Our question concerns SiC (zinc blende): for which biaxial strain in the (001) plane is its strain normal to the plane equal to 1.21 %, within a tolerance of 0.20 %? We answer it by calculation, using SevenNet with SevenNet-l3i5. Only the settings -2.4, -1.2, +1.2 and +2.4 % are available for the calculations.

At -2.4 %, the calculated value is 2.38 %.

The current value is too high. From physics we expect the following: a crystal that is stretched in a plane usually gets thinner across it. Following this, we continue with -1.2 % and obtain 1.19 %. With this result the target is met within the tolerance. In total the search required two runs.